We look for the strain along [0001] under uniaxial stress at which Ta3Nb3Ge2 (R32) has a density of 12.041 g/cm³. A deviation of up to 0.005 g/cm³ is accepted. Each run is a PBEsol calculation with GPAW 26.7.0. Only the settings -1.5, -0.75, 0, +0.75 and +1.5 % are available for runs.

Run 1 is at 0 % and gives 12.030 g/cm³. The last result is too low. The relevant physics is that stretching a crystal usually lowers its density. -1.5 % lies on the side this suggests. Its result is 12.075 g/cm³. The results at -1.5 % and 0 % bracket the target. We try -0.75 %, which lies in between. The result is 12.054 g/cm³. No setting reaches the target of 12.041 g/cm³. The results for -0.75 % and 0 % lie on either side of it. Neither is within the tolerance. The closest is 0 %, with 12.030 g/cm³. A straight line between the two results reaches the target at about -0.34 %.